## Dependence of the density of Hf2Ta3NbC6 (Pm) on biaxial strain in the (001) plane

At which biaxial strain in the (001) plane does the density of Hf2Ta3NbC6 (Pm) come to 13.00 g/cm³, within a tolerance of 0.03 g/cm³? This is established through calculations with PBEsol using the unnamed plane-wave code. Results can be obtained at -3, -2, -1 and 0 %, and at no other settings.

An initial calculation at -1 % yields 13.17 g/cm³. The result so far is too high. The relation that stretching a crystal usually lowers its density determines the side on which the search continues, and the calculation at 0 % yields 12.99 g/cm³. This value lies within the tolerance, and the search concludes. The exact target of 13.00 g/cm³ would, according to interpolation between the runs, be attained at about -0.06 %.